To find which of 8 films that contain manganese reaches a net spin moment per atom of 2.082 μB within 0.060 μB, the candidates are calculated one after another with FLEUR MaX-R8.1 at the LDA (VWN) level. Before these calculations, all structures were relaxed using PBEsol. The table below lists the density of states near the Fermi level of each candidate, taken from earlier calculations.

```
candidate     crystal structure                     film  DOS within 0.2 eV of the Fermi level (states/eV per atom)
MnZn(110)             CsCl type                   10.4 Å                                                       0.85
MnPd(110)             CsCl type                   17.4 Å                                                       0.54
NbMnP(010)                 Pnma                    7.1 Å                                                       0.95
Li2Mn(0001)                   –  15 Å, Mn at the surface                                                       0.78
MnFeNi2(001)                  –   8 Å, Mn at the surface                                                       1.05
MnRh2Re(110)                  –   8 Å, Re at the surface                                                       1.34
MnS(001)              rock salt                    9.9 Å                                                       0.77
MnRh(110)                     –   8 Å, Mn at the surface                                                       1.12
```

For films that contain manganese, earlier results show that the density of states near the Fermi level and the net spin moment per atom mostly move in opposite directions, with a higher density of states near the Fermi level usually coinciding with a smaller net spin moment per atom, and the search made use of this.

1. Calculated first, MnFeNi2(001) has a net spin moment per atom of 1.838 μB.
2. As the result falls short of the target, the search turns to a crystal with a lower density of states near the Fermi level, namely NbMnP(010) (0.95 states/eV per atom), and obtains 0.398 μB.
3. With NbMnP(010) the search moves away from the target, which indicates that the density of states near the Fermi level alone does not decide the outcome. Because the last value is too low, MnPd(110) is chosen next for its lower density of states near the Fermi level of 0.54 states/eV per atom, yielding 2.195 μB.
4. As the result exceeds the target, the search turns to a crystal with a higher density of states near the Fermi level, namely MnS(001) (0.77 states/eV per atom), and obtains 2.053 μB.

This crystal is therefore the one that was sought, and the search ended there.